To find the biaxial strain in the (001) plane that gives ZrTi2CrC4 (C2/m) a maximum atomic spin moment of 1.304 μB within 0.010 μB, I ran a series of PBEsol calculations with GPAW. Only a fixed set of settings could be run, namely -1, -0.5, 0, +0.5 and +1 %.

A first run at 0 % resulted in 1.198 μB.

Too low a value and no indication of direction led to a second run, at +1 %, which yielded 1.304 μB.

Since this value lies within the tolerance, no further runs were needed, and the search took two runs in total.